On the strain along [110] under uniaxial stress required for a given density in AlGaW6 (Pm-3)

Using UPET and PET-MAD-S 1.6, a series of runs was performed on AlGaW6 (Pm-3) to locate the strain along [110] under uniaxial stress at which its density equals 16.288 g/cm³ within 0.020 g/cm³. The available settings are limited to -2.4, -1.2, 0, +1.2 and +2.4 %.

The search begins at 0 %, where the result is 16.204 g/cm³.

The result up to this point is too low. Given that stretching a crystal usually lowers its density, the setting -1.2 % is taken next, and it gives 16.288 g/cm³. As this lies within the tolerance around the target value, 16.288 g/cm³, the search stops here after two runs.